For Li3PO4 (Pmn2_1), the biaxial strain in the (100) plane is sought at which the band gap equals 5.745 eV, with a tolerance of 0.010 eV. The values are obtained from calculations with PBE in ABINIT 10.8.3. Calculations can be performed only at the following settings: -1.5, -0.75, 0, +0.75 and +1.5 %.

The first run, at 0 %, gives 5.862 eV.

This value is too high, and a single run does not indicate in which direction to proceed. A second run is therefore made at +0.75 %, giving 5.807 eV.

According to a linear estimate from the last two runs, the target lies at about +1.60 %. The calculation is carried out at +1.5 %, the nearest available setting, and produces 5.745 eV.

This agrees with the target within the tolerance, so no further calculation is required.